My aim in this section is to find the biaxial strain in the (100) plane at which TiVO4 (Cmmm) attains a density of states near the Fermi level of 0.488 states/eV per atom, to within 0.004 states/eV per atom. The calculations were done with PBEsol, using VASP 6.6.1. Calculations are available only at the following settings: -2.4, -1.2, 0, +1.2 and +2.4 %.

At 0 %, the starting point, the result is 0.464 states/eV per atom. The value is below the target, and a single run does not show which way to go. A second calculation at −2.4 % gives 0.436 states/eV per atom. Drawing a straight line through the two most recent points, I expect the target at about +2.1 %. The nearest setting I can use is +2.4 %, giving 0.518 states/eV per atom. A straight line through the last two runs reaches the target at about +0.6 %. The nearest available setting is +1.2 %, and there I obtain 0.488 states/eV per atom. With 0.488 states/eV per atom at +1.2 %, the target is reached, after four runs in all.

All of the runs discussed so far appear in the table that follows, in the order in which I performed them.

```
strain (%)  DOS within 0.2 eV of the Fermi level (states/eV per atom)
0                                                               0.464
−2.4                                                            0.436
2.4                                                             0.518
1.2                                                             0.488
```